**Looking among crystals of space group R3m that contain lead for one with a given volume per atom**

The search covers 15 crystals of space group R3m that contain lead, looking for a volume per atom of 27.313 Å³ within 0.900 Å³, and each candidate is calculated individually with SevenNet-l3i5 in SevenNet. The mean atomic mass is already known for every candidate and is listed below.

```
candidate    mean atomic mass (u)
SiSn2Pb                    118.18
GePb2C                     124.76
Zn2Pb3Se2S3                100.65
TiNbPb2O6                   65.12
ZrTiPb2O6                   64.95
SnPbTeSe                   133.12
CdPbSe2                    119.39
CdPbTe2                    143.70
SnPbTeS                    121.39
Hf2Sn2Pb3C3                125.20
HfSnPb2O6                   80.76
Pb7SeS6                    122.98
HfPbO2F2                    75.95
SiGe2Pb                     95.14
HfNbPb2O6                   78.18
```

For crystals of space group R3m that contain lead, earlier results show that the volume per atom is mostly larger where the mean atomic mass is higher, so the search follows that trend.

The search begins with SnPbTeSe, for which the volume per atom is 31.343 Å³.

Being too high, this calls for a candidate with a mean atomic mass that is lower. SnPbTeS, at 121.39 u, gives 29.637 Å³.

The last two results, joined by a straight line, suggest a mean atomic mass of about 105.41 u. That makes Zn2Pb3Se2S3 the next choice, with 100.65 u, and it returns 30.311 Å³.

This is a step away from the target for Zn2Pb3Se2S3, which the rule of thumb did not predict, so the mean atomic mass is not the whole story. The search continues with the remaining candidates. Being too high, this calls for a candidate with a mean atomic mass that is lower. SiGe2Pb, at 95.14 u, gives 27.180 Å³.

This is the crystal we were looking for, so the search stops here.